Choice of biaxial strain in the (110) plane for a target volume per atom in WSi2 (I4/mmm)

For WSi2 (I4/mmm), the volume per atom is to be brought to 12.80 Å³, within 0.07 Å³, by choice of biaxial strain in the (110) plane. Each run is a calculation with r2SCAN in VASP. Admissible settings: -3, -1.5, 0, +1.5 and +3 %. No intermediate values can be computed.

First run: 0 %, result 13.43 Å³. The value so far is too high. Since stretching a crystal usually gives it more volume, the next run uses -1.5 %. It gives 13.10 Å³.

Fitting a straight line to the last two runs gives roughly -2.9 %. The closest setting is -3 %, where the value is 12.77 Å³. The deviation from the target 12.80 Å³ is within the tolerance. The search ends here.